Out of 8 crystals that contain phosphorus, which has a bulk modulus of 85.74 GPa, within 3.00 GPa? I computed candidates one after another with revPBE+D3(BJ) in CP2K 2026.2.

Here are the candidates with their mean nearest-neighbour distance, taken from earlier calculations:

```
candidate        mean nearest-neighbour distance (Å)
Al2AsP (R3m)                                   2.364
B3SbP2 (Imm2)                                  1.974
ZnGeP2 (I-42d)                                 2.323
Al3As2P (P3m1)                                 2.385
AlP (rock salt)                                2.476
In2SbP (R3m)                                   2.622
SrHgPBr (Pmm2)                                 2.770
ZnSnP2 (I-42d)                                 2.395
```

For crystals that contain phosphorus, previous calculations show mean nearest-neighbour distance and bulk modulus mostly moving in opposite directions: a larger mean nearest-neighbour distance, a lower bulk modulus. The choice follows from that.

1. First candidate Al3As2P, result 81.85 GPa.
2. Too low. A smaller mean nearest-neighbour distance should help, so the next candidate is ZnGeP2, with a mean nearest-neighbour distance of 2.323 Å. It gives 87.19 GPa.

It matches 85.74 GPa, which ends the search after two runs.